The goal is to find the pressure at which the band gap for AlAgO2 (P6_3/mmc) comes to 2.047 eV, within 0.006 eV. I ran r2SCAN calculations in VASP 6.6.1 at several settings. The crystal structures were relaxed beforehand with a different method, PBEsol. For reference, the setup only allows runs at 0, 2, 4 and 8 GPa.

The first run, at 0 GPa, gives 1.989 eV.

Since the first run used an extreme setting and its value was too low, the search can only move one way from there. The next run, with 2 GPa, gave 2.020 eV.

A straight-line fit to the last two runs points to about 3.7 GPa. The nearest setting is 4 GPa, with a result of 2.050 eV.

This one is inside the tolerance, which ends the search.

All of the runs mentioned so far are collected here, oldest first:

| pressure (GPa) | band gap (eV) |
|---|---|
| 0 | 1.989 |
| 2 | 2.020 |
| 4 | 2.050 |